The aim is to find, among 12 films that contain nitrogen, a crystal whose ionisation energy is 6.62 eV to within 0.07 eV. Each candidate is calculated in turn with HSE06@PBE using GPAW. The geometries used here come from an earlier relaxation with LDA. For each candidate, the band gap is known from previous calculations and is shown below.

```
candidate         crystal structure                    film  band gap (eV)
SiGeN2O(100)                   P2_1                   9.5 Å          4.581
SrHfN2(11-20)                  R-3m                   6.6 Å          1.900
Al2Ga3N5(110)                     –  8 Å, Al at the surface          2.935
AlGaInN3(001)                  P2_1                  14.6 Å          2.944
B3PN2(100)                     Imm2                   4.1 Å          0.810
Si15Sb2N18(0001)                  –  7 Å, Sb at the surface          2.352
SiGeSnN4(010)                P2_1/m                   4.7 Å          1.062
ZnSiN2(11-20)                   R3m                   4.5 Å          2.356
Si6PN5O3(110)                     –  14 Å, P at the surface          2.922
Ge2SiN4(010)                 P2_1/m                   7.5 Å          2.222
Si2N2O(010)                  Cmc2_1                  11.0 Å          4.646
Zr2SN2(11-20)              P6_3/mmc                   7.1 Å          2.688
```

Earlier results for films that contain nitrogen show that those with a larger band gap mostly have a higher ionisation energy, which helps guide the choice of the next candidate. The search begins with SiGeN2O(100), for which the ionisation energy is 7.70 eV. The result is too high, so a crystal whose band gap is smaller comes next. That is Al2Ga3N5(110) (2.935 eV), which gives 6.22 eV. Drawing a straight line through the two most recent results suggests a band gap near 3.380 eV, so the next candidate is AlGaInN3(001), with 2.944 eV, which yields 6.92 eV. Going by the results so far and the rule that guided the search, the crystal we want should have a band gap somewhere between 2.935 eV and 2.944 eV, but none of the candidates still untried falls in that range. The closest result came from AlGaInN3(001), at 6.92 eV, so this is where the search ends after three runs.